We looked for the pressure at which the lattice parameter a of WGeO4 (P4/mmm) comes to 3.39 Å, give or take 0.01 Å. All runs were done with PBEsol in Quantum ESPRESSO 7.5. Runs exist for 0, 3, 6 and 12 GPa and for no other settings.

Starting at 3 GPa, we get 3.41 Å.

So far the result is too high. We know that pressure usually shortens the lattice parameters, so the search moves to 12 GPa. That run gives 3.37 Å.

The last two points, joined by a straight line, hit the target at about 7.5 GPa. At 6 GPa, the nearest setting on offer, the result is 3.39 Å.

This is close enough to the target of 3.39 Å, and the search ends after three runs.